### Screening films with (11-20) faces for a target electron affinity

The workflow calculates the electron affinity of 11 films with (11-20) faces, one at a time. It stops when a result lies within 0.080 eV of 3.383 eV. The calculations use PBEsol in SIESTA.

Each candidate has a band gap from earlier calculations. These values are collected in the following table.

| candidate | crystal structure | film | band gap (eV) |
|---|---|---|---|
| Al2Ga3P5(11-20) | R3m | 5.8 Å | 0.34 |
| K2Be2AsP(11-20) | P-6m2 | 5.7 Å | 1.38 |
| MgSnSb2(11-20) | R3m | 9.3 Å | 0.34 |
| CsNbF6(11-20) | R-3 | 8.0 Å | 5.55 |
| LiAlO2(11-20) | R-3m | 9.8 Å | 3.44 |
| Al3InN4(11-20) | P3m1 | 6.4 Å | 1.59 |
| Zn2PI(11-20) | P3m1 | 8.1 Å | 2.11 |
| InAlN2(11-20) | P3m1 | 5.0 Å | 0.78 |
| ZnCdPF(11-20) | P-6m2 | 4.0 Å | 1.62 |
| Si3Ge(11-20) | R3m | 7.8 Å, H-capped | 1.12 |
| Mg2Cd3Te5(11-20) | R3m | 9.2 Å | 1.98 |

Among films with (11-20) faces, a larger band gap mostly goes with a smaller electron affinity. The search uses this to choose the next candidate.

The first candidate is MgSnSb2(11-20). Its electron affinity comes out as 4.395 eV. Since the value is too high, the next crystal needs a larger band gap. Zn2PI(11-20) has a band gap of 2.11 eV. Its calculated value is 3.140 eV. From the two latest results, a linear estimate puts the target at a band gap of 1.77 eV. The next candidate is ZnCdPF(11-20), whose band gap is 1.62 eV. The calculation gives 3.800 eV. The linear estimate through the last two points is a band gap of about 1.93 eV. No remaining candidate matches it exactly. Mg2Cd3Te5(11-20) is nearest, at 1.98 eV, and gives 3.566 eV. No crystal meeting the target of 3.383 eV was found. The search rule and the computed results narrow the band gap to the range from 1.98 eV to 2.11 eV. None of the candidates not yet computed lies within that range. The closest computed value was 3.566 eV, for Mg2Cd3Te5(11-20).